**Going through films with (11-20) faces to match an ionisation energy**

Let's search 8 films with (11-20) faces for one whose ionisation energy comes to 6.235 eV, within 0.070 eV, calculating one candidate at a time with PBEsol+D3(BJ) in VASP. One thing to keep in mind is that the structures were relaxed beforehand with a different method, r2SCAN.

We can write down the band gap for each candidate, since earlier calculations already give it:

| candidate | crystal structure | film | band gap (eV) |
|---|---|---|---|
| CaCd2P2(11-20) | P-3m1 | 8.6 Å | 0.695 |
| CaSb2O6(11-20) | P-31m | 10.6 Å | 1.920 |
| ZnSe(11-20) | wurtzite | 6.1 Å | 2.272 |
| AlBN2(11-20) | R3m | 5.7 Å | 2.687 |
| Al2GaAs3(11-20) | P3m1 | 8.0 Å | 1.073 |
| CaBe2As2(11-20) | P-3m1 | 7.7 Å | 1.335 |
| Si2Ge2SnC(11-20) | P3m1 | 3.8 Å | 0.630 |
| Zn2BeSe2S(11-20) | P3m1 | 3.8 Å | 3.109 |

We can lean on earlier results here. For films with (11-20) faces, a larger band gap mostly comes with a higher ionisation energy.

The first candidate is ZnSe(11-20), and it gives 5.936 eV. Below the target. Next is AlBN2(11-20), whose band gap is larger at 2.687 eV, giving 5.343 eV. So AlBN2(11-20) is a step the wrong way, which tells us there's more to this than the band gap. Since the result is below the target, I picked Zn2BeSe2S(11-20), with a larger band gap of 3.109 eV, and got 6.195 eV. That matches 6.235 eV, so the search ends here after three runs.